This section determines, by GFN1-xTB calculations in tblite 0.8.0, the biaxial strain in the (010) plane that brings the density of Si2GeN4 (Pm) to 3.750 g/cm³ within 0.006 g/cm³. Runs can be performed at -2.25, -1.5, -0.75 and 0 %, and at no other setting.

At −1.5 % the calculation yields 3.791 g/cm³.

Present result: too high. Relevant relation: stretching a crystal usually lowers its density. Next setting: −0.75 %. Result at −0.75 %: 3.751 g/cm³.

The tolerance is met, and no further runs are needed. The search took two runs.